Matching a target density of states near the Fermi level within crystals of space group P-4m2

This brief looks among 9 crystals of space group P-4m2 for one with a density of states near the Fermi level of 1.39 states/eV per atom, with a tolerance of 0.02 states/eV per atom. Runs use PBEsol in the unnamed code, one candidate at a time. For each candidate, the volume per atom is already known from earlier calculations:

<table>
<tr><th>candidate</th><th>volume per atom (Å³)</th></tr>
<tr><td>Mn2Co3Ni3</td><td>10.46</td></tr>
<tr><td>Mn3In2Re3C2</td><td>12.98</td></tr>
<tr><td>GePb2C</td><td>24.69</td></tr>
<tr><td>Ge3Pb</td><td>27.03</td></tr>
<tr><td>In2Ag2SnSb</td><td>24.45</td></tr>
<tr><td>V2AgSb3</td><td>19.09</td></tr>
<tr><td>TiAl2W5</td><td>15.21</td></tr>
<tr><td>Al2Ni3Cu3</td><td>11.37</td></tr>
<tr><td>V3Fe3Co2</td><td>11.36</td></tr>
</table>

Among crystals of space group P-4m2, a larger volume per atom has mostly gone with a lower density of states near the Fermi level in earlier results. This guides which candidate I try next. The first candidate is V3Fe3Co2, and its density of states near the Fermi level comes out as 0.84 states/eV per atom. Since the value falls short, I move to a smaller volume per atom and choose Mn2Co3Ni3 (10.46 Å³). The result is 1.39 states/eV per atom. This crystal fits the requirement. Search complete.